This workflow searches for the biaxial strain in the (001) plane that brings the mean nearest-neighbour distance of Si3Ge3Sn2 (Pm) to 2.438 Å (tolerance 0.002 Å). Each run is a PET-OMAD-S calculation in UPET 0.3.1. The workflow supports runs at the following settings only: -2.4, -1.2, 0, +1.2 and +2.4 %.

Starting at −2.4 % gives a value of 2.428 Å. Because stretching a crystal usually moves its atoms apart and the current value is too low, the workflow selects 0 % as the next setting. It returns 2.447 Å. A straight line through the last two runs reaches the target at about −1.1 %. The nearest available setting is −1.2 %, which gives 2.437 Å. With 2.437 Å at −1.2 %, the target of 2.438 Å is met and the search stops after three runs.